Among 9 crystals of space group Ibam, one is sought whose density lies within 0.09 g/cm³ of 3.57 g/cm³. Each candidate is calculated in turn with MACE-MPA-0 in MACE 0.3.16.

For each candidate the mean atomic mass is known in advance. The table gives these values.

| candidate | mean atomic mass (u) |
|---|---|
| Na2ZnS2 | 35.1 |
| Cs2SiP2 | 71.2 |
| Cs2MnSe2 | 95.7 |
| K2NaAlAs2 | 46.3 |
| Sr2HgBi2 | 158.8 |
| Rb2MnS2 | 58.0 |
| Cs2MnS2 | 77.0 |
| Ba2I2O | 108.9 |
| K2MnS2 | 39.5 |

Earlier work on crystals of space group Ibam shows that a higher mean atomic mass is mostly found together with a higher density, and this is used to direct the search. First to be calculated is Cs2MnS2, with 3.74 g/cm³. This is too high, so a crystal with a lower mean atomic mass is taken next: Rb2MnS2, with 58.0 u. It gives 3.17 g/cm³. Estimate (straight line through the last two results): mean atomic mass about 71.3 u. Nearest remaining: Cs2SiP2 (71.2 u). Result: 3.59 g/cm³. That identifies the crystal in question, and the search stops here.